### Which pressure gives Cr (Pm-3m) the density we want

This search looks for the pressure that gives Cr (Pm-3m) a density of 7.11 g/cm³, within 0.02 g/cm³. All runs use PBEsol in the unnamed code. Only a fixed set of settings is available for runs, namely -2, -1, 0, 0.3, 0.7, 1.5, 3, 5, 7.5 and 10 GPa.

The first result, at 0 GPa, is 7.02 g/cm³. Running 0.7 GPa next gives 7.04 g/cm³. The choice of side comes from the fact that pressure raises the density, and the value before it was too low. Drawing a straight line through the last two results puts the target near 3.15 GPa. We run the closest setting, 3 GPa, and get 7.12 g/cm³. With that, the result is inside the tolerance and no further runs are needed.

For reference, this is the full list of runs, oldest first:

\begin{tabular}{lr}
\hline
pressure (GPa) & density (g/cm³) \\
\hline
0 & 7.02 \\
0.7 & 7.04 \\
3 & 7.12 \\
\hline
\end{tabular}